At what pressure does the lattice parameter c of CeCu2Si2 (I4/mmm) reach 9.48 Å, to within 0.01 Å? Calculations with PBEsol in VASP answer the question. The choice is limited, as the calculations can be carried out only at 0, 4, 8 and 12 GPa.

A first calculation at 0 GPa comes out at 9.71 Å.
At this point the value is too high. It is well established that pressure usually shortens the lattice parameters, so 4 GPa is the sensible next step. It gives 9.62 Å.
On a straight line through the last two points, the target falls at about 10.2 GPa. The closest setting we can use is 12 GPa, and it yields 9.48 Å.
This falls within the tolerance of the target, and the search ends after three runs.